Using PET-OMat-S in UPET, I searched for the biaxial strain in the (001) plane at which NiSi (Pmmn) has a mean nearest-neighbour distance of 2.3438 Å, within 0.0010 Å. The answer has to come from runs at -0.75, 0, +0.75 and +1.5 %, as I cannot run at any other setting.

My first run was at 0 %, and the result is 2.3525 Å. Too high, but from one run alone I could not tell which way to move. A second run at -0.75 % gives 2.3612 Å.

A straight line through the two latest runs points to about +0.75 %. The nearest available setting is +0.75 %, where I obtained 2.3438 Å. With this result the search is finished, after three runs in total.